**Screening mercury-doped crystals for a given substitution energy**

Which of 11 mercury-doped crystals has a substitution energy of 7.01 eV, within 0.20 eV? To answer this, the substitution energy is computed with PET-OMat-S+D3(BJ), using UPET, for one candidate at a time.

Values of the distance to the site's neighbours for the candidates are known from earlier calculations and are collected below.

| candidate | crystal structure | defect | mean distance to neighbours (Å) |
|---|---|---|---|
| GaInSe2 | P-6m2 | Hg-doped, cell of 32 atoms | 2.7024 |
| Sc3AlN4 | R-3m | Hg-doped, cell of 32 atoms | 2.3025 |
| Ga3InAs4 | Amm2 | Hg-doped, cell of 32 atoms | 2.5845 |
| LaAuO2 | P6_3/mmc | Hg-doped, cell of 32 atoms | 2.4730 |
| GaAlP2 | P-4m2 | Hg-doped, cell of 32 atoms | 2.5118 |
| GaIn3Se3S | P3m1 | Hg-doped, −1.6% biaxial strain in the (0001) plane, cell of 32 atoms | 2.6993 |
| NaBr | rock salt | Hg-doped, cell of 32 atoms | 3.1019 |
| AlCdAsSe | R3m | Hg-doped, cell of 28 atoms | 2.6636 |
| InAgO2 | R-3m | Hg-doped, cell of 28 atoms | 2.3514 |
| RbAu | CsCl type | Hg-doped, cell of 32 atoms | 3.6632 |
| Ga3InSe3S | P3m1 | Hg-doped, cell of 32 atoms | 2.5934 |

Among mercury-doped crystals, a larger distance to the site's neighbours has mostly gone with a lower substitution energy in earlier results, and the search makes use of this.

The calculation for Hg-doped Ga3InSe3S, the first candidate, gives 1.15 eV.

The result lies below the target, so the search turns to Hg-doped Sc3AlN4, whose distance to the site's neighbours of 2.3025 Å is smaller. Its calculated value is 6.92 eV.

That result is within the tolerance, so this is the crystal that was sought.